# What share of Y replaced by Sc gives Y2Si2O7 (C2/m) the lattice parameter b we are after

The question is simple: for which share of Y replaced by Sc does the lattice parameter b of Y2Si2O7 (C2/m) come to 8.925 Å, within a margin of 0.007 Å? Calculations with HSEsol in the unnamed code supply the answer. Any answer has to come from a short list, since runs are available at 0, 10, 16.67 and 25 % and nowhere in between.

The opening run is made at 10 % and returns 8.872 Å.

Too low, then. Since one result says nothing about the direction of change, a further run follows at 25 %, producing 8.786 Å.

The linear estimate from the two latest runs is about 0.8 %. Running at 0 %, the nearest possible setting, gives 8.930 Å.

That lies within the tolerance, and no further runs are needed.